Biaxial strain in the (001) plane required for a given density of CdSiP2 (I-42d)

Target: a density of 4.005 g/cm³ for CdSiP2 (I-42d), within 0.005 g/cm³. Variable: biaxial strain in the (001) plane. Method: r2SCAN in the unnamed plane-wave code. For this search, runs are limited to -1.5, -0.75, 0, +0.75 and +1.5 %.

A first calculation at 0 % gives 3.956 g/cm³. The current value is too low. Since stretching a crystal usually lowers its density, the next run moves to -0.75 %, which gives 3.981 g/cm³.

Fitting a straight line to the last two results puts the target near -1.47 %. The run is made at -1.5 %, the nearest available setting, and gives 4.006 g/cm³. The value is within the tolerance. The search ends.